On the biaxial strain in the (0001) plane at which Ag (P6_3/mmc) attains a set Drude plasma energy

Target: a Drude plasma energy of 9.23 eV for Ag (P6_3/mmc), within 0.02 eV, reached by adjusting the biaxial strain in the (0001) plane. Each run is a PBEsol calculation in VASP. Runs can be performed at the following settings only: -4.5, -3, -1.5 and 0 %.

The first run is made at 0 %. Result: 9.02 eV. The result from the first run, made at one end of the settings, is too low. The search is thus confined to one side, and -3 % follows. The value obtained is 9.22 eV. This is close enough to the target. The search was completed in two runs.